### Identification of a crystal with the required Young's modulus among crystals of space group P3m1

Sought is the crystal among 10 crystals of space group P3m1 with a Young's modulus of 134.01 GPa, within 6.00 GPa. The Young's modulus is calculated one candidate at a time with MACE-MPA-0 in MACE.

Earlier calculations give the following values of volume per atom for the candidates.

| candidate | volume per atom (Å³) |
|---|---|
| NbCo3Ru2 | 13.28 |
| Mg3CdO4 | 13.25 |
| CuAgIrMo | 15.18 |
| Al2InSb3 | 31.83 |
| Al3CoNiIr | 12.62 |
| Pb6Te2Se3S | 31.38 |
| Al2CuAg | 15.48 |
| Ga3SbP2 | 23.62 |
| MgHgSe2 | 29.07 |
| MoSi4C5 | 10.97 |

Earlier results for crystals of space group P3m1 show that those with a larger volume per atom mostly have a lower Young's modulus. This is used to guide the choice of candidates.

The search starts with Ga3SbP2, for which 82.80 GPa is obtained. Too low. A smaller volume per atom is chosen next, that of Al2CuAg (15.48 Å³), which yields 75.99 GPa. The value for Al2CuAg departs from the target despite the rule of thumb, indicating that the volume per atom is not decisive by itself. The search proceeds. Since the value is too low, MoSi4C5 is calculated next for its smaller volume per atom of 10.97 Å³. The result is 303.12 GPa. A linear estimate from the last two results places the target near a volume per atom of 14.33 Å³. The closest remaining candidate, CuAgIrMo at 15.18 Å³, yields 137.19 GPa. This crystal is therefore the one that was sought, and the search ends.